# Elastic constant C44 among crystals that contain tantalum

Out of 12 crystals that contain tantalum, which one has an elastic constant C44 of 60.68 GPa (within 5.00 GPa)? To find out, we calculated the elastic constant C44 for the candidates one after the other, using PBEsol in VASP 6.6.1.

For each candidate, the volume per atom is known from previous calculations:

```
candidate         structure  volume per atom (Å³)
Ca2TaAlO6             Fm-3m                 11.27
TaSe4                P4/mcc                 22.04
Li3TaS4               P-43m                 27.28
TaAgO3     cubic perovskite                 12.37
NaTaO3     cubic perovskite                 12.32
TaAlCoCu               P4mm                 13.03
Ta2Nb             CdI2 type                 17.61
SrTaNO2                P4mm                 13.29
TaPt                 P4/nmm                 16.43
Ta2Hg2O7              Fd-3m                 13.08
Ta3Sb                 Pm-3n                 18.01
Cs3TaO8               I-42m                 18.60
```

Among crystals that contain tantalum, earlier results show that a lower elastic constant C44 is mostly found where the volume per atom is larger. This guided our choice.

We started with Li3TaS4, which gives 3.43 GPa.

This is too low, so next we tried a crystal with a smaller volume per atom: TaSe4, whose volume per atom is 22.04 Å³. It gives 26.55 GPa.

From a straight line through the last two results, the target lies at a volume per atom of about 14.30 Å³. The nearest candidate left is SrTaNO2, with 13.29 Å³, giving 90.79 GPa.

Drawing a straight line through the two latest results, we expect the target near a volume per atom of 17.39 Å³. The closest remaining candidate is Ta2Nb at 17.61 Å³, which gives 64.03 GPa.

So this is the crystal we were looking for.